### Reaching a target lattice parameter a in PbTe (rock salt) by adjusting the share of Pb replaced by Cd

Which share of Pb replaced by Cd gives PbTe (rock salt) a lattice parameter a of 6.23 Å, within 0.02 Å? Calculations with PBEsol, carried out in the unnamed plane-wave code, settle this. Calculations are available only at 0, 25, 50, 75 and 100 %.

Starting at 75 %, the calculation returns 6.11 Å. The value so far falls short of the target. To find the direction, a second run is made at 100 %, which gives 6.00 Å. A linear estimate from the last two results points to about 48 %. The closest setting that can be used is 50 %. It yields 6.23 Å. This meets the target of 6.23 Å within the tolerance. Three runs were needed in total.